One candidate at a time, r2SCAN+rVV10 runs in VASP look for a crystal among 11 crystals that contain nitrogen with a minimum direct gap of 2.10 eV, within 0.20 eV. All crystal structures had been relaxed with another method, r2SCAN, before these runs. The mean atomic mass of each candidate is already known:

| candidate | structure | mean atomic mass (u) |
|---|---|---|
| Al2In2BN5 | I-4m2 | 36 |
| YSc2N3 | P-3m1 | 37 |
| YAl4N5 | I4/mmm | 27 |
| AlN | zinc blende | 20 |
| Ba2NF | P-3m1 | 77 |
| YScIn2N4 | I-4m2 | 52 |
| La2HfS2N2 | P-6m2 | 78 |
| MgTiN2 | P3m1 | 25 |
| AlBN2 | P3m1 | 16 |
| Al4As2PN | Cm | 38 |
| Sc3AlInN5 | Cm | 35 |

The choice is guided by earlier results for crystals that contain nitrogen: a higher mean atomic mass has mostly come with a smaller minimum direct gap.

First up is YAl4N5, at 1.15 eV. Since the result falls short of the target, the next candidate is chosen with a lower mean atomic mass. This is AlBN2, with a mean atomic mass of 16 u, and its calculation yields 5.65 eV. A straight line through the last two results puts the target at a mean atomic mass of about 25 u. Of those left, MgTiN2 comes nearest (25 u) and gives 2.12 eV. With this result the search has found its crystal, after three runs.